**Thickness of a film with (11-20) faces as a route to a target band gap in MgCdSeS (P3m1)**

The thickness of a film with (11-20) faces is varied until the band gap of MgCdSeS (P3m1) comes to 2.655 eV, within 0.020 eV. The runs use MS2 in VASP. The structures come from an earlier relaxation with r2SCAN. The available settings are 6.2, 8.3, 10.4 and 12.5 Å, and no others can be run.

The search starts at 8.3 Å. The result is 2.539 eV. That is too low. One run does not show which way to go, so a second run is made at 12.5 Å. It gives 2.267 eV.

The value moved in the wrong direction. A run on the opposite side, at 6.2 Å, gives 2.658 eV. This is within the tolerance. The search is complete.